Question: at which strain along [0001] under uniaxial stress does the uniaxial stress of In2Au (R3m) reach -0.33 GPa, within 0.03 GPa? We answer this with PBE calculations in VASP 6.6.1. The list of possible settings is fixed: -1.5, -0.75, +0.75 and +1.5 %. Runs at other settings are not possible.

Starting point: +0.75 %. This gives 0.19 GPa.

So far the result is too high. From physics, more stretching needs more tensile stress. The next setting is chosen on the side this points to. -1.5 % gives -0.33 GPa.

The result falls within the tolerance. The search is done, with two runs in total.